The task is to find, among 9 crystals that contain germanium, one with a band gap of 4.65 eV ± 0.20 eV. Candidates are calculated one by one with LAK in VASP. Before these calculations, all crystal structures had been relaxed with LDA.

The mean atomic mass of each candidate is listed below. These values are already known.

```json
[
  {"candidate": "GeSnPb2C2", "structure": "P3m1", "mean atomic mass (u)": 104.96},
  {"candidate": "HfSiGePbO8", "structure": "P-1", "mean atomic mass (u)": 51.20},
  {"candidate": "La3ScGe3", "structure": "P-6m2", "mean atomic mass (u)": 97.08},
  {"candidate": "Li4Si3GeO10", "structure": "P1", "mean atomic mass (u)": 19.15},
  {"candidate": "Cs2GeCl6", "structure": "Fm-3m", "mean atomic mass (u)": 61.24},
  {"candidate": "SiGeN2O", "structure": "Cc", "mean atomic mass (u)": 28.95},
  {"candidate": "PdPt3Si3Ge", "structure": "Pm", "mean atomic mass (u)": 106.07},
  {"candidate": "CoNiSiGe", "structure": "Pm", "mean atomic mass (u)": 54.59},
  {"candidate": "Si5GeN8", "structure": "Pm", "mean atomic mass (u)": 23.22}
]
```

For crystals that contain germanium, earlier results link mean atomic mass and band gap. A higher mean atomic mass usually comes with a smaller band gap. The next candidate is chosen on this basis. The search starts with GeSnPb2C2, whose band gap is 0.00 eV. The result lies below the target. Next is SiGeN2O, with a lower mean atomic mass of 28.95 u. It gives 4.77 eV. This crystal matches the target. The search ends after two runs.